The task: find the strain along [110] under uniaxial stress at which KCdSb (P4/nmm) has a minimum direct gap of 0.431 eV, to within 0.006 eV. We compute with HSE06 in VASP. All structures were relaxed with r2SCAN before these calculations. The set of possible settings consists of -1.5, -0.75, 0, +0.75 and +1.5 % and nothing in between.

A first run at +1.5 % returns 0.355 eV.

Since the first run sits at the end of the range and falls short, the next step goes the only way left. We try +0.75 % and obtain 0.394 eV.

The last two runs, joined by a straight line, reach the target near +0.04 %. The run at 0 %, the nearest setting, returns 0.428 eV.

That is close enough to the target 0.431 eV, and the search ends. It takes three runs in total.